## Setting the strain along [0001] under uniaxial stress to reach a chosen maximum zone-centre phonon frequency without LO shift in GaN (wurtzite)

The task is to set the strain along [0001] under uniaxial stress so that the maximum zone-centre phonon frequency without LO shift of GaN (wurtzite) is 671.4 cm⁻¹, give or take 2.0 cm⁻¹. We use PBE calculations in VASP. The runs are limited to -2, -1, 0, +1 and +2 %.

At +2 %, the first run gives 633.1 cm⁻¹. The search started at one end of the range, and the result was too low. That leaves only the settings on one side. I chose +1 % for the next run. The result was 643.6 cm⁻¹.

The last two runs give a linear estimate of about -1.6 %. The nearest available setting is -2 %. It gives 671.6 cm⁻¹. This result is within the tolerance. The search took three runs in total.